Goal: a bulk modulus of 234.78 GPa for Pt (fcc), within 4.00 GPa, by adjusting the share of Pt replaced by Pd. Calculations: r2SCAN, VASP. Runs are possible at 0, 25, 50, 75 and 100 % and at no other settings.

I started at 0 %, which gives 274.79 GPa.

The next run uses 25 % and gives 252.78 GPa. I chose it because the first run, made at the extreme setting, gave a result that was too high, so only settings on one side were left.

From a linear estimate over the last two runs, the target should be near 45 %. The nearest setting I can use is 50 %: 232.13 GPa.

That is close enough to 234.78 GPa, so I ended the search here.